Which of the crystals that contain hafnium has the wanted maximum zone-centre phonon frequency without LO shift

This search looks among 14 crystals that contain hafnium for a maximum zone-centre phonon frequency without LO shift of 588.3 cm⁻¹, within 30.0 cm⁻¹, calculating one candidate at a time with PBEsol in VASP 6.6.1. Values of the volume per atom from earlier calculations are collected below for all candidates.

| candidate | structure | volume per atom (Å³) |
|---|---|---|
| Hf2N | rutile | 15.0 |
| ScHf2TaO8 | I-4 | 10.7 |
| BaSrHf2O6 | I-42m | 13.9 |
| Hf2Cd | I4/mmm | 20.9 |
| Hf2Hg | I4/mmm | 20.9 |
| Hf2GeSnO8 | Immm | 11.6 |
| Lu2Hf2O7 | Fd-3m | 12.2 |
| ZrHf | CsCl type | 21.5 |
| HfPtSi | Pnma | 15.7 |
| Hf2SiGeO8 | P2/m | 10.5 |
| MgHfSi | P6_3/mmc | 17.3 |
| ZrHfO4 | Cmmm | 12.5 |
| Hf2TaC3 | I4/mmm | 11.7 |
| HfMoC | P3m1 | 13.8 |

For crystals that contain hafnium, earlier results indicate that the maximum zone-centre phonon frequency without LO shift is mostly lower where the volume per atom is larger, which informs the choice of candidate.

1. The search begins with Lu2Hf2O7, which gives 809.5 cm⁻¹.
2. Since the result is too high, HfPtSi is chosen for its larger volume per atom (15.7 Å³). It gives 395.7 cm⁻¹.
3. Drawing a straight line through the last two results points to a volume per atom of about 14.1 Å³. BaSrHf2O6, with 13.9 Å³, is nearest among those left and gives 802.2 cm⁻¹.
4. From a linear estimate through the last two results, the target lies near a volume per atom of 14.8 Å³. The closest remaining candidate is Hf2N, at 15.0 Å³, giving 576.3 cm⁻¹.

Here the result falls within the tolerance, identifying this crystal as the one looked for.